Runs with MACE-MPA-0 in MACE are used to determine the biaxial strain in the (010) plane at which NbV (Cmmm) has a mean nearest-neighbour distance of 2.65 Å, within 0.01 Å. Results can only be obtained for -2.4, -1.2, 0, +1.2 and +2.4 %.

The initial calculation, at 0 %, returns 2.69 Å. At this stage the result is too high. It is known that stretching a crystal usually moves its atoms apart, so the search moved to −2.4 %, which gave 2.62 Å. The last two runs, joined by a straight line, reach the target at approximately −1.4 %. The next run is therefore at −1.2 %, which gives 2.65 Å. This meets the target within the tolerance, so the search is complete after three runs.